Search among point defects in crystals that contain indium for a chosen change in volume per atom

Which of 12 point defects in crystals that contain indium has a change in volume per atom of 1.882 %, within 0.100 %? The change in volume per atom is calculated for one candidate at a time with PBE+D3(BJ) in GPAW. Below is the distance to the site's neighbours for every candidate. These values were calculated earlier.

```
candidate	crystal structure	defect	mean distance to neighbours (Å)
In2SeS	P-6m2	Cd-doped, cell of 32 atoms	2.66
VInP2Br2	P-6m2	12.5% Si	2.46
Ga3InS4	P3m1	As-doped, cell of 32 atoms	2.63
In4Te2SeS	P3m1	As-doped, cell of 32 atoms	2.63
InS	P6_3/mmc	Cd-doped, cell of 32 atoms	2.59
InSe	P-6m2	Bi-doped, cell of 32 atoms	2.87
Ga4In4Se7S	P3m1	8.33% Zn	2.45
GaIn3Se4	P3m1	Te-doped, cell of 32 atoms	2.79
GaInTeSe	R3m	14.3% Pb	2.97
Al2Ga5InSe8	P3m1	4.17% Cl	2.56
Ga2InSe3	P3m1	I-doped, cell of 36 atoms	2.84
Ga3InSe3S	P3m1	Cl-doped, cell of 32 atoms	2.61
```

Earlier data on point defects in crystals that contain indium link the distance to the site's neighbours to the change in volume per atom. A larger distance to the site's neighbours there mostly means a larger change in volume per atom. This directs the search.

The first run is for Cd-doped In2SeS. Its change in volume per atom is -0.535 %. Below the target. The search turns to GaInTeSe with 14.3% Pb, whose distance to the site's neighbours is 2.97 Å, a larger value. Its result is 1.878 %. This crystal is the one sought. The search ends.